This section searches 9 crystals of four elements for one with an effective electron mass of 0.298 mₑ, to within 0.020 mₑ. Candidates are calculated one at a time with vdW-DF in SIESTA 5.4.2. All structures entering these calculations had previously been relaxed with PBE. Earlier calculations provide the band gap of each candidate, and the table below summarises them.

```
candidate	structure	band gap (eV)
Sr2ZrHfO6	Amm2	3.605
AlInCdO4	Imma	1.575
Sr2ZrPbO6	Amm2	0.595
Zn3Ge3P4Cl4	Imm2	0.430
SnPb4SeS4	I4mm	0.547
Li2SbH2Cl	Pm	0.482
ZrSn2Pb3O9	Pmm2	1.351
LuScGe2O7	C2	4.047
LiTa2HO6	R3	3.502
```

Among crystals of four elements, earlier results show that those with a larger band gap mostly also have a larger effective electron mass. This trend guided the choice of candidates.

For SnPb4SeS4, the first candidate, the effective electron mass is 0.245 mₑ. The value falls short of the target, and the search therefore moves to a larger band gap. For Sr2ZrPbO6, with a band gap of 0.595 eV, the result is 0.260 mₑ. This is too low, so a crystal with a larger band gap is tried next: ZrSn2Pb3O9, whose band gap is 1.351 eV. It gives 0.363 mₑ. The search therefore ends here. Following the guiding rule and the values computed so far, a band gap between 0.595 eV and 1.351 eV would be expected for the crystal sought, although no untried candidate falls between these two values. The nearest result, against a target of 0.298 mₑ, was 0.260 mₑ for Sr2ZrPbO6.